# Screening of crystals of space group C2 for a specified band gap

The question is which of 10 crystals of space group C2 has a band gap of 3.307 eV, within 0.300 eV. The band gap is calculated with GLLB-SC in GPAW, one candidate at a time. The crystal structures used in these calculations had previously been relaxed with PBE. The table below gives the known mean atomic mass of every candidate.

```
candidate	mean atomic mass (u)
Si2SnO6	30.1
Au2BiAsO8	67.2
HgCdSe2	117.7
Si2TeS3	46.7
TeSe	103.3
Ca2WMoO8	40.7
ZrSi2O6	27.0
TiSi2O6	22.2
Mg2Cd2P2BrCl	56.3
HfSi2O6	36.7
```

Among crystals of space group C2, a higher mean atomic mass has in earlier results mostly gone with a smaller band gap, which served as a guide in choosing the next candidate.

Starting with Si2TeS3, the calculation gives a band gap of 3.792 eV.

Too high a value calls for a higher mean atomic mass, so Mg2Cd2P2BrCl, with 56.3 u, follows and gives 3.265 eV.

This crystal is therefore the one that was sought, and the search ended there.